# Matching a target bulk modulus within a set of crystals that contain indium

We have 12 crystals that contain indium and want the one with a bulk modulus of 61.9 GPa, allowing 6.0 GPa. The bulk modulus is calculated with LDA in GPAW 26.7.0 for one candidate at a time.

From earlier calculations we already know the mean nearest-neighbour distance of every candidate. Here they are:

| candidate | structure | mean nearest-neighbour distance (Å) |
|---|---|---|
| Ga3InSb4 | P-43m | 2.65 |
| GaInAsP | R3m | 2.42 |
| In2BAsP2 | I-4m2 | 2.31 |
| Ga3InAs4 | P-43m | 2.47 |
| InBPN | P3m1 | 1.80 |
| InB3N4 | P-43m | 1.69 |
| AlInO3 | R3c | 1.92 |
| Y2InN3 | P-3m1 | 2.36 |
| GaIn3As4 | P-43m | 2.52 |
| AlGaIn2Sb2As2 | Pmm2 | 2.55 |
| GaInS3 | R3c | 2.41 |
| GaIn2Sb3 | Imm2 | 2.67 |

We pick candidates with one trend in mind. In earlier results for crystals that contain indium, a larger mean nearest-neighbour distance mostly came with a lower bulk modulus.

1. First we calculate Ga3InSb4 and obtain 53.9 GPa.
2. We need a higher result, which points to a smaller mean nearest-neighbour distance. GaIn3As4, with 2.52 Å, gives 64.4 GPa.

This is within the tolerance, so this crystal is the one we were looking for.